**Controlling the volume per atom of LaYAl2O6 (I-42m) with the biaxial strain in the (001) plane**

The question here is at which biaxial strain in the (001) plane the volume per atom of LaYAl2O6 (I-42m) comes to 9.99 Å³, to within 0.02 Å³. Calculations with PBEsol in Quantum ESPRESSO are used to find it. The settings open to us are limited to -3.6, -2.4, -1.2 and 0 %, so only these can be considered.

At 0 %, the first calculation yields 10.45 Å³. We know that stretching a crystal usually gives it more volume. With the current value too high, this points to -1.2 % as the next setting, and the run there gives 10.29 Å³. A straight line through the last two runs reaches the target at about -3.4 %. The nearest setting available is -3.6 %, which gives 9.99 Å³. This value is close enough to the target, so the search is finished.